Which of the films with (110) faces has the wanted electron affinity

We look for a crystal with an electron affinity of 1.28 eV within 0.10 eV among 10 films with (110) faces. Each candidate gets its own HSE06@PBE calculation in GPAW. We take the crystal structures from an earlier relaxation with PBE. Earlier calculations supply the band gap for all candidates. We list them in the table below.

| candidate | crystal structure | film | band gap (eV) |
|---|---|---|---|
| CsKSnCl6(110) | F-43m | 3.7 Å | 4.311 |
| BaSe(110) | rock salt | 18.9 Å | 2.471 |
| NaC(110) | I4_1/acd | 7.2 Å | 4.561 |
| Zn2CdO3(110) | – | 10 Å, Cd at the surface | 1.793 |
| SnTe(110) | rock salt | 13.6 Å | 0.781 |
| RbNaHI(110) | P4mm | 12.3 Å | 4.098 |
| ZnSe(110) | zinc blende | 14.2 Å | 2.526 |
| SiC(110) | zinc blende | 6.2 Å, H-capped | 3.448 |
| NbNO(110) | I4_1md | 8.4 Å | 3.117 |
| Li2O(110) | antifluorite | 4.9 Å | 4.423 |

For films with (110) faces, earlier results link a larger band gap mostly to a smaller electron affinity. We pick candidates with this in mind.

We start with ZnSe(110), which gives 3.84 eV. Since the value is too high, we choose NaC(110), with a larger band gap of 4.561 eV, and obtain 1.30 eV. The result satisfies the target 1.28 eV, so the search ends here. It takes two runs.